The goal is to find the biaxial strain in the (100) plane at which the volume per atom of TaNb5P6 (Amm2) comes to 15.00 Å³, give or take 0.03 Å³. The tool for this is LDA, run in SIESTA 5.4.2. Runs were possible at a fixed set of values, namely -3, -2, -1 and 0 %.

The first run, at 0 %, gives 15.36 Å³.

A known effect guides the next step: stretching a crystal usually gives it more volume. The value so far is too high. So the search moves to −2 %. That run gives 14.98 Å³.

That counts as a match for 15.00 Å³. The search stops after two runs.